Out of 10 films with (010) faces we seek one whose ionisation energy is 4.348 eV to within 0.040 eV, computing the ionisation energy for one candidate at a time with revPBE in SIESTA. The geometries come from a prior relaxation with PBEsol, a method other than the one used for the properties.

Before the search starts, the band gap of the candidates is already available from earlier calculations. The values are collected here.

| candidate | crystal structure | film | band gap (eV) |
|---|---|---|---|
| Na2MnCl4(010) | Pbam | 5.9 Å | 2.1 |
| Pb5Te3Se2(010) | C2/m | 12.6 Å | 1.0 |
| Ag2Te(010) | P2_1/c | 4.4 Å | 0.5 |
| Na2LiN3O6(010) | Imm2 | 5.1 Å | 2.4 |
| ScAlN2(010) | C2/m | 4.5 Å | 0.4 |
| Si3Ge(010) | Cc | 10.0 Å, H-capped | 0.2 |
| Y3AlO6(010) | Cm | 3.5 Å | 3.3 |
| Si4GeC3(010) | Cm | 6.4 Å | 0.6 |
| Li2TiO3(010) | C2/c | 4.3 Å | 2.3 |
| Ga3SbAs2(010) | Imm2 | 18.5 Å | 0.7 |

Earlier results for films with (010) faces show that those with a larger band gap mostly have a higher ionisation energy. This guides the choice of the next candidate.

The first candidate is Ag2Te(010), with an ionisation energy of 3.987 eV.

The value is too low. We move to a larger band gap and take Pb5Te3Se2(010) (1.0 eV), which gives 4.340 eV.

The result matches the target of 4.348 eV within the tolerance, and this crystal is the one sought. The search ends after two runs.